# Searching among crystals that contain aluminium for a chosen longitudinal speed of sound

There are 11 crystals that contain aluminium to choose from, and the target is a longitudinal speed of sound of 8.0 km/s, within 0.2 km/s. Each candidate gets its own PBEsol calculation in VASP. The table below lists the mean atomic mass of each candidate, known beforehand.

| candidate | structure | mean atomic mass (u) |
|---|---|---|
| Al6P5N | P31m | 27.6 |
| NaAlSi | P4/nmm | 26.0 |
| Al6TeO12 | R-3 | 25.3 |
| Al4NiPt2Ru | Pmmm | 82.2 |
| AlWMo | I4mm | 102.3 |
| AlGaAg2Te4 | I-4 | 102.9 |
| SrAl2As2 | P6_3/mmc | 58.3 |
| Ti3Al | Cu3Au type | 42.6 |
| AlGa3H12 | R-3m | 15.5 |
| SrAl2Bi2 | P6_3/mmc | 111.9 |
| TaAl3Ni2 | P4/mmm | 63.2 |

A useful pattern holds for crystals that contain aluminium in earlier results: a higher mean atomic mass mostly comes with a lower longitudinal speed of sound. The search starts with Al4NiPt2Ru, which gives 5.3 km/s. To bring the value up, a crystal with a lower mean atomic mass is chosen: Al6TeO12, at 25.3 u. It gives 9.1 km/s. Going by a straight line through the last two results, the target should sit at a mean atomic mass of about 41.8 u. Next comes Ti3Al (42.6 u), giving 7.0 km/s. By a linear estimate from the last two results, the target lies near a mean atomic mass of 34.4 u. The closest remaining candidate is Al6P5N, at 27.6 u, which yields 8.1 km/s. This crystal fits, and the search ends here.